### Searching crystals that contain gallium for a crystal with a given minimum direct gap

This report follows a search among 13 crystals that contain gallium. The target is a minimum direct gap of 1.0 eV within 0.1 eV, and we calculate each candidate with PBEsol in Quantum ESPRESSO.

The candidates and their formation energies, known from earlier calculations, appear in the table.

```
candidate,structure,formation energy (eV/atom)
Y2Ga3N5,R-3m,-0.7417
ScGa2InN4,Pm,-0.7120
Li2AlGaO4,P-3m1,-2.2105
ZnGa6SiN8,P-42m,-0.6352
ScGa5N6,Cm,-0.7676
ScAl4GaN6,P3m1,-1.3476
ScAlGa2O6,R-3,-2.5683
Y2GaTlO6,R3,-2.4187
Ga5Sb2AsP2,Cm,-0.2328
AlGaS3,R32,-0.8464
Ga2O3,R3m,-1.8679
CaGaGeH,P3m1,-0.4910
Al6GaSb7,I-4m2,-0.1215
```

For crystals that contain gallium, earlier results show that the minimum direct gap mostly falls as the formation energy rises, with a higher formation energy giving a smaller minimum direct gap. This steers the search. Our first calculation, for Y2Ga3N5, yields a minimum direct gap of 1.7 eV. Too high. We therefore turn to Al6GaSb7, whose formation energy is higher at -0.1215 eV/atom, and obtain 0.9 eV. This crystal meets the criterion, and the search closes.